Selecting from crystals of space group Fm-3m by effective electron mass

The question is which of 9 crystals of space group Fm-3m has an effective electron mass of 0.39 mₑ, within 0.01 mₑ. The effective electron mass is calculated for one candidate at a time with PBEsol in GPAW.

From earlier calculations, the band gaps of the candidates are as follows.

```json
[
  {"candidate": "Ca2HfSnO6", "band gap (eV)": 3.67},
  {"candidate": "Cs2CuBiBr6", "band gap (eV)": 0.52},
  {"candidate": "Ba2LaPO6", "band gap (eV)": 4.16},
  {"candidate": "RbLi2BiI6", "band gap (eV)": 2.39},
  {"candidate": "Ba2HfPbO6", "band gap (eV)": 2.41},
  {"candidate": "LuYF6", "band gap (eV)": 6.41},
  {"candidate": "ZrGe2SnO6", "band gap (eV)": 1.57},
  {"candidate": "BaSrTi2O6", "band gap (eV)": 1.82},
  {"candidate": "Na3GaF6", "band gap (eV)": 5.34}
]
```

Guiding the choice is a trend seen in earlier results for crystals of space group Fm-3m, where a larger band gap mostly goes with a larger effective electron mass.

First in line is Ba2HfPbO6, whose effective electron mass is 0.32 mₑ.

Since the result is below the target, the next candidate has a larger band gap. The choice is Ca2HfSnO6 (3.67 eV), which gives 0.36 mₑ.

Drawing a straight line through the two latest results gives a band gap of about 4.62 eV. Among the remaining crystals, Ba2LaPO6 (4.16 eV) is nearest, with a result of 0.53 mₑ.

After three runs, the screen ends without a match. Going by the results so far and the rule that guided the search, the wanted crystal should have a band gap between 3.67 eV and 4.16 eV, yet none of the untried candidates falls in that range. The closest result was that of Ca2HfSnO6, with 0.36 mₑ.